**Screening crystals that contain cadmium for mean nearest-neighbour distance**

Calculations with PBEsol in SIESTA, carried out for one candidate at a time, are used to find which of 11 crystals that contain cadmium has a mean nearest-neighbour distance of 2.798 Å within 0.030 Å. The mean atomic mass of each candidate is already known and is listed below.

| candidate | structure | mean atomic mass (u) |
|---|---|---|
| MgCdHg2Te4 | Pmm2 | 131.0 |
| CdCuAg | Imma | 94.6 |
| MgZnCdS3 | P3m1 | 49.7 |
| ZnCd3Te2Se2 | P3m1 | 102.0 |
| Zn2CdO3 | R3 | 48.5 |
| ZnCdHg2S4 | P3m1 | 88.4 |
| MgCd3Se2S2 | Cmm2 | 72.9 |
| CdHg4Se5 | I-4m2 | 131.0 |
| CdAu | CsCl type | 154.7 |
| Zn5CdSe6 | P3m1 | 76.1 |
| ScAlCdO4 | R3m | 35.5 |

In earlier work on crystals that contain cadmium, crystals with a higher mean atomic mass were mostly found to have a larger mean nearest-neighbour distance. The search uses this tendency to select candidates.

1. For the first candidate, MgCd3Se2S2, the calculation gives 2.531 Å.
2. This is too low, so a crystal with a higher mean atomic mass is taken next: CdCuAg, whose mean atomic mass is 94.6 u. It gives 2.668 Å.
3. Joining the two latest results by a straight line gives a mean atomic mass of roughly 115.2 u for the target. Among those left, ZnCd3Te2Se2 (102.0 u) is nearest, and its result is 2.643 Å.
4. For ZnCd3Te2Se2, the value departs from the target rather than approaching it. The mean atomic mass thus accounts for only part of the variation, and further candidates are needed. A result below the target calls for a crystal with a higher mean atomic mass. The next candidate, MgCdHg2Te4 (131.0 u), gives 2.812 Å.

The result matches the target of 2.798 Å within the tolerance, so this is the crystal that was looked for.